The aim is to identify, among 11 films that contain indium, a crystal whose surface energy is 1.75 J/m² within 0.05 J/m². Candidates are calculated sequentially with PBE, using VASP. Earlier calculations give the following values of mean nearest-neighbour distance for the candidates.

```
candidate            crystal structure   film  mean nearest-neighbour distance (Å)
AlGaIn2As4(010)                     Cm  8.4 Å                               2.5214
Al2InP3(11-20)                    P3m1  6.0 Å                               2.3851
GaIn4As3P2(100)                   Imm2  8.5 Å                               2.5582
GaInSbP(11-20)                     R3m  6.4 Å                               2.5369
Ga2In3As4P(11-20)                  R3m  4.2 Å                               2.4861
Al2In3Sb3As2(11-20)                R3m  6.7 Å                               2.6592
GaIn2P3(100)                     I-4m2  8.2 Å                               2.4659
GaInAsP(100)                    Pmn2_1  4.1 Å                               2.4107
GdInN2(11-20)                     R-3m  5.2 Å                               2.2539
Ga2In3As5(010)                      Cm  8.5 Å                               2.5365
InAlN2(110)                      I-42d  5.0 Å                               1.9002
```

Earlier results show that for films that contain indium the surface energy is mostly lower when the mean nearest-neighbour distance is larger. The choice of candidates follows this trend.

1. For the first candidate, Al2In3Sb3As2(11-20), the surface energy comes out as 0.42 J/m².
2. As the result lies below the target, GdInN2(11-20) is chosen next for its smaller mean nearest-neighbour distance of 2.2539 Å. It yields 1.74 J/m².

The value is within the tolerance of the target, so this is the crystal that was looked for, and two runs were needed.